**Choosing the share of As replaced by P that gives GaInAs2 (P-4m2) a wanted lattice parameter a**

The task is to find the share of As replaced by P that gives GaInAs2 (P-4m2) a lattice parameter a of 4.0374 Å. The result may differ from the target by 0.0090 Å. Each run uses PET-OMat-S in UPET. Calculations are available only at 0, 25, 50, 75 and 100 %.

The first run is at 75 %. It gives 4.0852 Å. The result is above the target. A single run gives no direction. So a second run follows at 50 %, and it gives 4.1293 Å. That step led away from the target. The next setting, 100 %, lies on the other side. It yields 4.0422 Å. The result lies within the tolerance. The search took three runs in total.